For C (diamond), the strain along [111] under uniaxial stress is sought at which the mean nearest-neighbour distance equals 1.546 Å to within 0.001 Å. The runs are done with AIREBO in LAMMPS. Runs are available only at -2.4, -1.2, 0, +1.2 and +2.4 %.

The search starts at 0 %, which gives 1.540 Å. It is known that stretching a crystal usually moves its atoms apart. The value so far being too low, +2.4 % was chosen next and gave 1.546 Å. This meets the target of 1.546 Å within the tolerance, and the search stops after two runs.